### The volume per atom of crystals of space group Pm-3m that contain nitrogen: a targeted search

Aim of this experiment: find, among 13 crystals of space group Pm-3m that contain nitrogen, one with a volume per atom of 10.970 Å³ (tolerance 0.500 Å³). Method: PBEsol in VASP, one candidate after the other. Each candidate is listed below with its mean atomic mass, which is known in advance.

```
candidate  mean atomic mass (u)
Sc3TlN                       71
V4C3N                        32
Ga3InN4                      48
Mg3H3N                       13
HfIn3N4                      72
GaNi3N                       52
NbIn3N4                      62
Hf3CrN4                      80
Hf4C3N                       96
La3YN4                       70
Ti3VN4                       31
Ca3NCl3                      34
Nd3InN                      112
```

To guide the choice, we rely on a trend seen in earlier results for crystals of space group Pm-3m that contain nitrogen: where the mean atomic mass is higher, the volume per atom is mostly larger as well.

1. The first candidate is La3YN4. Its volume per atom comes out as 17.148 Å³.
2. Too high. The next candidate should have a lower mean atomic mass, so we take Ca3NCl3, whose mean atomic mass is 34 u. Result: 21.621 Å³.
3. Contrary to the rule of thumb, Ca3NCl3 took us further from the target. The mean atomic mass evidently does not decide everything, and the search goes on. We are above the target and go to a lower mean atomic mass: the calculation for Mg3H3N, with a mean atomic mass of 13 u, yields 10.504 Å³.

That meets the target of 10.970 Å³, so the search stops with this crystal.